Here we have 10 crystals of space group P6_3/mmc that contain sulfur, and we look for one with a band gap of 0.81 eV, within 0.03 eV. The band gap is calculated for one candidate at a time with LDA in SIESTA.

We already have the mean atomic mass for all candidates, as listed here:

```
candidate	mean atomic mass (u)
NaS	27.52
ScInS3	51.19
InS	73.44
TaS2	81.69
NaAuS	84.01
Zr2SN2	48.50
VS2	38.35
TiS2	37.33
LiS	19.50
NbS2	52.34
```

To choose well, we use what earlier results show for crystals of space group P6_3/mmc that contain sulfur, namely that a higher mean atomic mass mostly comes with a smaller band gap.

Our first candidate, NaAuS, gives 0.00 eV. To bring the value up, we go to a crystal with a lower mean atomic mass: VS2, at 38.35 u. This gives 0.00 eV. We are below the target, which points to a lower mean atomic mass. The next candidate is LiS, with a mean atomic mass of 19.50 u, and it gives 0.82 eV. We have found our crystal, so the search is finished.